This brief looks among 14 crystals that contain scandium for one with a maximum zone-centre phonon frequency without LO shift of 233 cm⁻¹, with a tolerance of 30 cm⁻¹. Runs use PET-OMat-S in UPET 0.3.1, one candidate at a time.

The table below lists the volume per atom of every candidate, taken from earlier calculations.

```json
[
  {"candidate": "Sc6AlGaC2", "structure": "P4/mmm", "volume per atom (Å³)": 18.2},
  {"candidate": "Sc3SnC", "structure": "Pm-3m", "volume per atom (Å³)": 18.7},
  {"candidate": "ScAlAu", "structure": "P6_3mc", "volume per atom (Å³)": 18.6},
  {"candidate": "ScAlGa2N4", "structure": "Pm", "volume per atom (Å³)": 12.2},
  {"candidate": "YScBN3", "structure": "Imm2", "volume per atom (Å³)": 12.0},
  {"candidate": "ScPdSb", "structure": "half-Heusler", "volume per atom (Å³)": 21.6},
  {"candidate": "Y2ScBN4", "structure": "Pmm2", "volume per atom (Å³)": 14.0},
  {"candidate": "ScZn2CuSe4", "structure": "I-42m", "volume per atom (Å³)": 24.2},
  {"candidate": "ScAl2Ga3N6", "structure": "Cm", "volume per atom (Å³)": 11.8},
  {"candidate": "ScBBi2O6", "structure": "R3", "volume per atom (Å³)": 14.4},
  {"candidate": "Sc2ZnPd", "structure": "Heusler", "volume per atom (Å³)": 18.5},
  {"candidate": "Sc3AlN4", "structure": "Pmmm", "volume per atom (Å³)": 10.8},
  {"candidate": "YSc8AlGa2N12", "structure": "C2/m", "volume per atom (Å³)": 11.3},
  {"candidate": "La2YScO6", "structure": "P4/mmm", "volume per atom (Å³)": 14.8}
]
```

I rely on a trend from earlier results for crystals that contain scandium: those whose volume per atom is larger mostly have a maximum zone-centre phonon frequency without LO shift that is lower. First, La2YScO6: 737 cm⁻¹. Above the target, so the next candidate should have a larger volume per atom. ScPdSb, at 21.6 Å³, gives 210 cm⁻¹. It matches the target of 233 cm⁻¹, and I stop after two runs.